## Matching a required net spin moment per atom within films with (100) faces

Objective: identify which of 13 films with (100) faces has a net spin moment per atom of 0.41 μB, within 0.05 μB. The net spin moment per atom is calculated with PBEsol in the unnamed plane-wave code, one candidate at a time. Known densities of states near the Fermi level of the candidates, from earlier calculations, are as follows.

\begin{tabular}{lrrr}
\hline
candidate & crystal structure & film & DOS within 0.2 eV of the Fermi level (states/eV per atom) \\
\hline
ThFe2SiC(100) & Cmcm & 5.8 Å & 1.044 \\
FeCoB2(100) & I-4m2 & 5.8 Å & 0.699 \\
CoRh2Ru(100) & – & 8 Å, Ru at the surface & 1.527 \\
Nd2CuO4(100) & I4/mmm & 5.8 Å & 1.283 \\
Ti2Nb2SO7(100) & – & 13 Å, S at the surface & 0.501 \\
Co4Pd2Ir(100) & – & 10 Å, Ir at the surface & 1.104 \\
Li10V3Cr2Al5O20(100) & – & 10 Å, Cr at the surface & 0.283 \\
MnCoTeC(100) & Pmn2\_1 & 4.4 Å & 0.830 \\
CaFe2P2(100) & I4/mmm & 7.6 Å & 0.721 \\
Fe3CoNi3(100) & Imm2 & 3.7 Å & 1.229 \\
Co6Ru(100) & C2/m & 11.7 Å & 1.504 \\
CaCo2P2(100) & I4/mmm & 7.6 Å & 0.523 \\
FeMoSi2(100) & P2\_1 & 13.9 Å & 0.826 \\
\hline
\end{tabular}

Guide for films with (100) faces: a higher density of states near the Fermi level mostly means a larger net spin moment per atom, according to earlier results. MnCoTeC(100) is calculated first. Its net spin moment per atom is 0.58 μB. Since the value exceeds the target, FeCoB2(100) is chosen next for its lower density of states near the Fermi level of 0.699 states/eV per atom. Result: 0.39 μB. The target of 0.41 μB is met by this crystal, and the search stops here.